# Selecting a crystal with a set band gap from crystals of three elements

The search covers 9 crystals of three elements and looks for a band gap of 0.62 eV within 0.08 eV. Each candidate is calculated in turn with rSCAN in VASP. Before these calculations, each structure was relaxed with PBEsol. Known mean atomic mass for all candidates:

| candidate | structure | mean atomic mass (u) |
|---|---|---|
| ZnCdSe2 | P3m1 | 83.9 |
| NbVO5 | Cm | 32.0 |
| BaCu2O2 | I4_1/amd | 59.3 |
| Mn3Co3Sn2 | P-4m2 | 72.4 |
| ScInN2 | R-3m | 46.9 |
| InAlN2 | P3m1 | 42.5 |
| SrZrPt4 | F-43m | 159.9 |
| TaNbN2 | Pmm2 | 75.5 |
| LuBiSb | C2 | 168.6 |

In earlier results on crystals of three elements, mean atomic masses and band gaps mostly move in opposite directions, a higher mean atomic mass going with a smaller band gap. The search relies on this.

First, NbVO5 is calculated. Its band gap is 1.91 eV. To lower the result, ZnCdSe2 is tried, with a higher mean atomic mass of 83.9 u. It gives 1.25 eV. The result lies above the target, so the search moves to a higher mean atomic mass. SrZrPt4, at 159.9 u, gives 0.00 eV. The search ended without a match. Based on the results so far and the search rule, the wanted crystal should have a mean atomic mass between 83.9 u and 159.9 u, but no untried candidate falls in that range. The closest result was that of SrZrPt4, at 0.00 eV.